Among 8 crystals of four elements, which one has a minimum direct gap of 3.109 eV, within 0.080 eV? We calculate the minimum direct gap one candidate at a time with rSCAN in VASP.

Here is the formation energy for each candidate, taken from earlier calculations:

```
candidate    structure  formation energy (eV/atom)
Al3GaAs2P2         R3m                     −0.6450
Zr2GeSnO8         Cmm2                     −2.7563
Ba2TiSnO6         P4mm                     −2.9934
MgCd2Te2S        I-4m2                     −0.7706
Al3In2As3P2        R3m                     −0.5285
CsSr2AsI2        P-6m2                     −1.6434
Ag6BiPS6            R3                     −0.1930
LaScTa2O8           P2                     −3.5009
```

What guides the choice is a trend in earlier results for crystals of four elements: where the formation energy is higher, the minimum direct gap is mostly smaller.

The first calculation is for Ba2TiSnO6, and the result is 3.420 eV. The value lies above the target. A crystal with a higher formation energy should help, so Zr2GeSnO8 (−2.7563 eV/atom) is next, giving 3.128 eV. So this is the crystal we were looking for.